### Dependence of the density of SiGe2C (P-6m2) on pressure

The question addressed was at what pressure the density of SiGe2C (P-6m2) would be 4.27 g/cm³, with a tolerance of 0.04 g/cm³. It was answered by a series of rev-vdW-DF2 calculations in VASP 6.6.1. The calculations were restricted to 0, 2, 4 and 6 GPa, and no other settings were available.

The initial setting was 0 GPa, for which 3.79 g/cm³ was obtained.

The current value was too low, and because pressure raises the density, the search turned to the side this implied. At 4 GPa the result was 4.56 g/cm³.

Drawing a straight line through the two most recent results gave an estimate of about 2.5 GPa. At 2 GPa, the nearest setting available, the value was 4.28 g/cm³.

This met the target of 4.27 g/cm³ within the tolerance, and no further runs were made.